Locating the pressure that yields a desired lattice parameter c for TlCu2Te2 (I4/mmm)

Using MACE 0.3.16 with MACE-MPA-0, we search for the pressure that brings the lattice parameter c of TlCu2Te2 (I4/mmm) to 15.139 Å within 0.030 Å. Runs can be carried out only at 0, 1, 2 and 3 GPa, with no intermediate settings.

Starting from 0 GPa, the calculation gives 15.367 Å. 1 GPa is chosen next because the value is too high and pressure usually shortens the lattice parameters. This run gives 15.158 Å. The result is close enough to the target of 15.139 Å, so no further runs are needed.